**The strain along [100] under uniaxial stress that gives KInSeO (Pmm2) a chosen mean nearest-neighbour distance**

The target is a mean nearest-neighbour distance of 2.3884 Å for KInSeO (Pmm2), with a tolerance of 0.0008 Å. The setting varied is the strain along [100] under uniaxial stress. Each run uses MACE-MPA-0 in MACE. Calculations could be carried out at -2.4, -1.2, 0, +1.2 and +2.4 % and at no other settings.

At +2.4 %, the calculation yields 2.3898 Å. The value obtained so far is too high. Since stretching a crystal usually moves its atoms apart, the search moves to 0 %. This run gives 2.3823 Å. The target lies between the results at 0 % and +2.4 %. The next run is at +1.2 %, between them. It gives 2.3859 Å. No setting meets the target of 2.3884 Å. The neighbouring settings +1.2 % and +2.4 % give results on either side of it, but neither lies within the tolerance. The closer of the two is +2.4 %, with 2.3898 Å. A straight line between the two results reaches the target at about +2.0 %.